Target for Na6ZnSe4 (P6_3mc): lattice parameter c of 7.23 Å, tolerance 0.01 Å. The setting varied is share of Se replaced by S. Calculations use PET-OMat-S in UPET. The grid of settings is fixed at 0, 25, 50, 87.5 and 100 %, so every run has to use one of these.

Run 1: 25 %, result 7.13 Å.

Too low, and the direction is not yet known. Second run at 87.5 %: 7.01 Å.

Direction reversed. Run at 0 % returns 7.23 Å.

That meets the target of 7.23 Å within tolerance. Search closed after three runs.

The table gives all runs described here, in chronological order.

```
share replaced (%)  c (Å)
25                   7.13
87.5                 7.01
0                    7.23
```